**Which of the crystals that contain arsenic has the wanted shear modulus**

We search 13 crystals that contain arsenic for one with a shear modulus of 40.2 GPa, within 3.0 GPa. Each candidate is calculated separately with PET-OMAD-S in UPET.

Earlier calculations provide the following values of volume per atom for the candidates.

```
candidate	volume per atom (Å³)
InBAsN (R3m)	14.78
AlBAsN (R3m)	12.36
GaInAsP (Pm)	23.96
Mg4Ag4Sb3As (P-43m)	21.90
Al6Sb2As3P (Cm)	24.31
AlGa7As5P3 (Cm)	21.72
Nb5VAs2 (P-4m2)	15.96
In7Sb5As2 (R3m)	32.74
B5As2PN2 (R3m)	10.03
GaB3As2N2 (P3m1)	11.15
Al2Ga3SbAs4 (Imm2)	23.92
Al8InBSb4As6 (Pm)	24.66
Li2CuAs (P6_3/mmc)	14.59
```

In crystals that contain arsenic, a lower shear modulus mostly goes with a larger volume per atom, according to earlier results. This guides the search.

The search begins with Al2Ga3SbAs4. The result is 34.6 GPa.

Since the result is too low, the next candidate has a smaller volume per atom: Mg4Ag4Sb3As, at 21.90 Å³, giving 11.4 GPa.

Against the rule of thumb, Mg4Ag4Sb3As moves away from the target. The volume per atom is not all that matters. Since the result is too low, the next candidate has a smaller volume per atom: Li2CuAs, at 14.59 Å³, giving 38.4 GPa.

This crystal is the one we were looking for.